Question: at which pressure does the lattice parameter a of YSe (rock salt) reach 5.736 Å, within 0.002 Å? Answered with SCAN calculations in GPAW. Runs are limited to 0, 0.5, 1 and 1.5 GPa.

Starting at 1.5 GPa, the result is 5.718 Å. So far the result is too low. Because pressure usually shortens the lattice parameters, the search moves to 0.5 GPa. The result there is 5.740 Å.

Between 0.5 GPa and 1.5 GPa the result crosses the target. Trying 1 GPa: 5.729 Å. Result of the search: no suitable setting. The neighbouring settings 0.5 GPa and 1 GPa give results on either side of 5.736 Å, both outside the tolerance. 0.5 GPa comes closest, with 5.740 Å. On a straight line between the two results, 5.736 Å is reached at about 0.68 GPa.